Finding the biaxial strain in the (110) plane at which CoRuSiGe (P4mm) reaches a target density

At which biaxial strain in the (110) plane does the density of CoRuSiGe (P4mm) reach 8.66 g/cm³, within 0.02 g/cm³? This question is answered by calculations with PBEsol in Quantum ESPRESSO. The setup permits calculations at -3, -2, -1 and 0 %, and no other values can be chosen.

We begin at 0 % and obtain 8.55 g/cm³. The value obtained so far is too low. Since stretching a crystal usually lowers its density, the next run uses -2 %, which gives 8.79 g/cm³. The last two runs suggest, by a linear estimate, a setting of about -0.9 %. The closest one available is -1 %, and it yields 8.67 g/cm³. This result lies within the tolerance of the target, and the search ends here.